We ask at which thickness of a film with (110) faces the band gap of GaP (zinc blende) reaches 1.967 eV, within 0.040 eV, and answer with RPBE calculations in GPAW 26.7.0. Before these calculations, we relax the crystal structures with PBEsol. Runs are available at 3.8, 7.7, 11.5 and 15.4 Å and at no other setting.

A first calculation at 7.7 Å gives 1.321 eV.

Since the value falls short of the target and one run gives no direction, we add a run at 3.8 Å. It returns 1.961 eV. This falls inside the tolerance, and no further run is needed.